The task is to find, among 12 crystals of space group R3m that contain phosphorus, one whose band gap equals 0.45 eV within 0.10 eV. Each candidate is calculated in turn with Quantum ESPRESSO at the PBE level. The geometries used here had been relaxed with PBEsol.

Known values of the mean atomic mass are given for all candidates in the following table.

```
candidate,mean atomic mass (u)
AgBiPI,118.7
CdPbSbP,118.1
In4As3P,89.4
B2PN,16.7
Ga5In2P7,56.8
Sc3PO7,25.3
AlIn4Sb2P3,82.3
AlInP2,50.9
AlGa3AsP3,50.5
Ga3PO7,32.0
Al4SbAs2P,51.3
AlGa3P4,45.0
```

The choice is guided by earlier results for crystals of space group R3m that contain phosphorus, in which the band gap is mostly smaller where the mean atomic mass is higher.

The search is begun with Sc3PO7, for which 4.76 eV is obtained. The value exceeds the target. Next, AgBiPI is chosen for its higher mean atomic mass (118.7 u), and 0.00 eV is obtained. A straight line through the last two results puts the target at a mean atomic mass of about 109.9 u. Of the remaining candidates, CdPbSbP comes nearest (118.1 u) and gives 0.00 eV. Since the result is too low, a lower mean atomic mass is required. The candidate In4As3P (89.4 u) gives 0.00 eV. As the value lies below the target, AlIn4Sb2P3 is selected, having a lower mean atomic mass of 82.3 u. It gives 0.00 eV. Too low a value calls for a lower mean atomic mass, and Al4SbAs2P, with 51.3 u, is calculated next, yielding 0.46 eV. The crystal looked for is thus identified, its result matching the target of 0.45 eV.